# Finding the biaxial strain in the (100) plane that gives SnO2 (rutile) a chosen volume per atom

At which biaxial strain in the (100) plane does the volume per atom of SnO2 (rutile) come to 12.14 Å³, within 0.01 Å³? This is answered with rigid-ion Morse in LAMMPS 22 Jul 2025. The available runs are limited to -0.75, 0, +0.75 and +1.5 %.

The first setting is 0 %. It gives 11.97 Å³. The next run uses +0.75 % and gives 12.05 Å³. This choice follows from the last result, which was too low, and from the fact that stretching a crystal usually gives it more volume. By a linear estimate from the last two runs, the target lies at about +1.59 %. The next run is at +1.5 %, the closest setting. It gives 12.13 Å³. The result is close enough to the target. The search took three runs.